Determination of the biaxial strain in the (100) plane at which GaIn2SbAs2 (Cm) attains a prescribed density

For GaIn2SbAs2 (Cm), the biaxial strain in the (100) plane is sought at which the density amounts to 5.385 g/cm³, with a tolerance of 0.009 g/cm³. Calculations with PET-OMat-S in UPET 0.3.1 serve to find it. The settings open to calculation are restricted to -0.8, 0, +0.8 and +1.6 %.

The starting point is 0 %, for which 5.322 g/cm³ is found.
The value obtained so far is too low. Since stretching a crystal usually lowers its density, the next run is made at −0.8 %, which gives 5.380 g/cm³.
This is within the tolerance, and the search ends.